Adjusting the strain along [1-100] under uniaxial stress until Cu3Ag3Sn2 (P-6m2) has the wanted density

I search for the strain along [1-100] under uniaxial stress that gives Cu3Ag3Sn2 (P-6m2) a density of 9.14 g/cm³, within 0.01 g/cm³. The runs use MACE-MPA-0 in MACE. I can run the calculations at -2.4, -1.2, 0, +1.2 and +2.4 % and at no other settings.

Starting at +1.2 %, I get a value of 9.11 g/cm³.

So far the value comes out too low. I choose 0 % next because stretching a crystal usually lowers its density, and it gives 9.14 g/cm³.

That result is close enough to 9.14 g/cm³, and the search ends after two runs.